For TaNb3As2P2 (Pmm2), the strain along [001] under uniaxial stress required for a mean nearest-neighbour distance of 2.5376 Å within 0.0005 Å is located by successive AM05 runs in SIESTA. Calculations are available only at the following settings: -1.2, 0, +1.2 and +2.4 %.

Starting at +1.2 %, the calculation returns 2.5434 Å. The result so far is too high. Given that stretching a crystal usually moves its atoms apart, 0 % is chosen next and yields 2.5404 Å. The linear estimate is -1.1 %. The nearest setting, -1.2 %, is calculated next and gives 2.5374 Å. The target of 2.5376 Å is thus reached within tolerance after three runs.